**Pressure needed for Nb (bcc) to reach a target mean nearest-neighbour distance**

The objective was a mean nearest-neighbour distance of 2.836 Å (tolerance 0.003 Å) for Nb (bcc), adjusted through the pressure. Runs were done in GPAW with r2SCAN. Runs were possible only at 0, 4, 8 and 12 GPa.

The first run, at 0 GPa, gave 2.858 Å.

Because pressure usually brings the atoms closer together, and because the value so far was too high, the search continued with 4 GPa. This run gave 2.838 Å. This satisfied the target value, 2.836 Å, within the tolerance. The search was stopped after two runs.